### Worked solution: a target mean nearest-neighbour distance among crystals that contain potassium

I search 10 crystals that contain potassium for a mean nearest-neighbour distance of 1.9725 Å, allowing 0.0400 Å. One candidate at a time, I compute the mean nearest-neighbour distance with MACE-MPA-0+D3(BJ) in MACE 0.3.16.

I use the known mean atomic mass of the candidates, given in the following table.

\begin{tabular}{lrr}
\hline
candidate & structure & mean atomic mass (u) \\
\hline
KBiS2 & R-3m & 78 \\
K4NaAgCl6 & Cmmm & 42 \\
KScO2 & I4\_1/amd & 29 \\
KBaTiNbO6 & F-43m & 41 \\
K2SiF6 & Fm-3m & 24 \\
KLaHf2O6 & Pmm2 & 63 \\
KTiCuN2 & P-4m2 & 36 \\
RbK5I6 & C2/m & 87 \\
K2CaH2Br2 & P4/mmm & 40 \\
K8SeS3 & Pm-3m & 41 \\
\hline
\end{tabular}

In earlier results for crystals that contain potassium, the mean nearest-neighbour distance is mostly larger when the mean atomic mass is higher. This tells me which candidate to try.

The first candidate is K4NaAgCl6. Its mean nearest-neighbour distance is 2.8832 Å. The value is too high, so the next candidate is K2SiF6, with a lower mean atomic mass of 24 u. It yields 1.9791 Å. With this I have found the crystal for the target of 1.9725 Å after two runs.